For KH (rock salt), the pressure is changed until the minimum direct gap is 3.224 eV, within 0.008 eV. All runs are done with PBEsol in Quantum ESPRESSO. Only the values 0, 1.5, 3 and 6 GPa can be sampled in the calculations.

We start at 0 GPa. The result is 3.249 eV.

Run one used the outermost setting, and the value came out too high. The remaining settings are all on one side. The search moved to 3 GPa. This run gave 3.180 eV.

A linear estimate from the last two runs puts the target near 1.1 GPa. The closest setting is 1.5 GPa. It gives 3.221 eV.

This is within the tolerance of the target. The search ends here.